Question: which of 12 crystals that contain titanium has a density of states near the Fermi level of 0.62 states/eV per atom, within 0.04 states/eV per atom? Method: PBE in VASP 6.6.1, one candidate per run.

Below is the volume per atom for every candidate. These values were calculated earlier.

| candidate | structure | volume per atom (Å³) |
|---|---|---|
| TiMo | Imma | 16.08 |
| TiAl2Ag | P-6m2 | 16.63 |
| TiCuPbO4 | I4mm | 12.99 |
| Ti6CoCu | P-6m2 | 15.40 |
| Zr2TiN3 | Immm | 11.37 |
| TiTaC2 | R-3m | 10.73 |
| TiWSiC | R3m | 13.16 |
| Ti2RhRu | P4/mmm | 14.76 |
| Ti4Si3Ge | P2/m | 15.08 |
| TiMoCN | R3m | 10.09 |
| TiNiSb | half-Heusler | 17.57 |
| TiAg | CsCl type | 17.71 |

Earlier data on crystals that contain titanium link the volume per atom to the density of states near the Fermi level. A larger volume per atom there mostly means a higher density of states near the Fermi level. This directs the search. TiCuPbO4 is calculated first. It gives 0.16 states/eV per atom. The result is below the target. The next candidate should have a larger volume per atom. TiMo, at 16.08 Å³, gives 1.25 states/eV per atom. By a straight line through the last two results, the target lies at a volume per atom of about 14.29 Å³. Among those not yet calculated, Ti2RhRu is closest, with 14.76 Å³. Its result is 0.82 states/eV per atom. Too high. TiWSiC is chosen next for its smaller volume per atom of 13.16 Å³. The result is 0.75 states/eV per atom. This search ends with no crystal found. It used four runs. The wanted volume per atom is expected between 12.99 Å³ and 13.16 Å³, based on the results and the search rule. The candidates not yet computed all fall outside that range. The best result is 0.75 states/eV per atom, obtained for TiWSiC.